**Screening crystals of space group R3 for a chosen formation energy**

Goal: among 16 crystals of space group R3, a crystal with a formation energy of -1.6851 eV/atom (within 0.0900 eV/atom). Each candidate was run singly with PBE in GPAW 26.7.0. Values of volume per atom from earlier calculations, one per candidate:

| candidate | volume per atom (Å³) |
|---|---|
| Mg2ZrGeO6 | 10.9 |
| Ru4Ge3Pb | 15.8 |
| ZnCdSi2O6 | 10.7 |
| Co3IrSi3Ge | 12.0 |
| Li2TiWO6 | 10.9 |
| Ca3SiGe5 | 23.4 |
| NbVAg2O6 | 12.1 |
| Co6NiPtSi8 | 11.5 |
| Ti3V3GaGe | 14.9 |
| Na2TaNbO6 | 12.2 |
| Fe8Si6GeSn | 12.1 |
| MgTi2CdO6 | 11.2 |
| ZnCdSiGeO6 | 10.6 |
| NaLiNbSbS6 | 25.4 |
| AlFeBi2O6 | 12.3 |
| Sc2AlInO6 | 11.4 |

The next candidate was chosen using earlier results for crystals of space group R3, in which a larger volume per atom mostly came with a higher formation energy.

The first crystal calculated was Ca3SiGe5, with a result of -0.4352 eV/atom. Above target, so the search went to Ru4Ge3Pb, whose volume per atom of 15.8 Å³ is smaller. Result: -0.0055 eV/atom. The result for Ru4Ge3Pb moved away from the target, against the rule of thumb, so the volume per atom was not all that counted. The search went on. To bring the value down toward the target, a smaller volume per atom was tried: ZnCdSiGeO6, at 10.6 Å³, which gave -1.7205 eV/atom. That matched the target of -1.6851 eV/atom within the tolerance, and the search among crystals stopped here.